# Selecting from crystals of space group P31m that contain sulfur by lattice parameter a

The search covers 11 crystals of space group P31m that contain sulfur. For each candidate, UPET 0.3.1 calculates the lattice parameter a with PET-OMat-S. The target is 6.861 Å, with a tolerance of 0.030 Å.

Each candidate's mean atomic mass is available before the search starts. The values are as follows.

```
candidate      mean atomic mass (u)
Cd6Te2SeS3                       92
Cd5HgSeS5                        83
Zn5CdS6                          53
Zn3Hg3TeSe3S2                   102
Cd12TeSe2S9                      80
MgZn3Sn2Se3S3                    66
Mg3SeS2                          36
Pb3SeS2                         127
Zn3SeS2                          57
Hg3SeS2                         124
Cd3SeS2                          80
```

Earlier results cover crystals of space group P31m that contain sulfur. They show that a higher mean atomic mass mostly comes with a larger lattice parameter a. The workflow uses this to pick candidates.

Zn5CdS6 is calculated first. It gives 6.766 Å.

The target is higher than this result. The next choice is Zn3SeS2, whose mean atomic mass is higher, at 57 u. It gives 6.784 Å.

Since the value is too low, the next crystal needs a higher mean atomic mass. MgZn3Sn2Se3S3 has a mean atomic mass of 66 u. Its calculated value is 6.867 Å.

The target of 6.861 Å is met by this crystal. The search stops after three runs.